Question: at which biaxial strain in the (001) plane does the mean nearest-neighbour distance of Cd2TeS (P-4m2) reach 2.617 Å, within 0.001 Å? Calculations with PBEsol in Quantum ESPRESSO answer it. Runs can be made only at -0.75, 0, +0.75 and +1.5 %. Settings in between cannot be run.

At 0 %, the first run gives 2.621 Å.

Because stretching a crystal usually moves its atoms apart and the current value is too high, the next setting to try is -0.75 %. This yields 2.617 Å. The target was 2.617 Å. This result is within the tolerance, so the search ends.